This entry records the search for a crystal, among 13 crystals of the WC type, with a minimum optical phonon frequency of 332 cm⁻¹, within 10 cm⁻¹. The minimum optical phonon frequency is calculated with SevenNet-l3i5 in SevenNet, one candidate at a time.

Earlier calculations provide the mean nearest-neighbour distance for every candidate, as given in the following table.

| candidate | mean nearest-neighbour distance (Å) |
|---|---|
| CoAg | 2.71 |
| NbN | 2.25 |
| MoC | 2.20 |
| MoN | 2.19 |
| AlRu | 2.58 |
| AgMo | 2.78 |
| NbC | 2.29 |
| FeCo | 2.48 |
| VN | 2.06 |
| NbP | 2.55 |
| CoPt | 2.66 |
| AlCu | 2.60 |
| MoP | 2.46 |

For crystals of the WC type, previous results show a tendency for the minimum optical phonon frequency to be lower where the mean nearest-neighbour distance is larger. This is used to guide the search.

1. For the first candidate, NbC, the calculation yields 403 cm⁻¹.
2. That is too high, so the next candidate has a larger mean nearest-neighbour distance: MoP, at 2.46 Å. It gives 332 cm⁻¹.

With this result inside the tolerance, the crystal sought has been found after two runs.